Goal: pick, from 13 crystals of three elements, a crystal with a heat capacity at 300 K of 21.63 J/(K·mol of atoms) within 0.30 J/(K·mol of atoms). The heat capacity at 300 K comes from PET-OMAD-S runs in UPET, one candidate at a time.

The following table gives the mean nearest-neighbour distance of the candidates, taken from earlier calculations.

| candidate | structure | mean nearest-neighbour distance (Å) |
|---|---|---|
| NbGaO4 | P2/c | 1.92 |
| Ti3GaN4 | Pm-3m | 2.11 |
| Na2CdPb | F-43m | 3.18 |
| Mg8Ge3Pb | Pm-3m | 2.79 |
| ScAl3N4 | Cm | 1.91 |
| ZnIn2Te4 | I-4 | 2.70 |
| HfGeS | P4/nmm | 2.62 |
| LiCo2Ge | Heusler | 2.39 |
| NaMgSb | P4/nmm | 2.98 |
| ZrNi2Sn | Heusler | 2.70 |
| Y2PS | P4/mmm | 2.76 |
| In2AsN | P-4m2 | 2.33 |
| ScIn2N3 | P-3m1 | 2.28 |

Within crystals of three elements, a larger mean nearest-neighbour distance mostly means a higher heat capacity at 300 K, as earlier results show. This trend steers the selection.

1. The first calculation, for Ti3GaN4, returns a heat capacity at 300 K of 18.57 J/(K·mol of atoms).
2. Below target. Next comes HfGeS, with a larger mean nearest-neighbour distance (2.62 Å), and the result is 23.35 J/(K·mol of atoms).
3. The straight line through the two latest results hits the target near a mean nearest-neighbour distance of 2.44 Å. LiCo2Ge, at 2.39 Å, is the nearest remaining choice and returns 21.46 J/(K·mol of atoms).

This crystal meets the target of 21.63 J/(K·mol of atoms), so the search ends after three runs.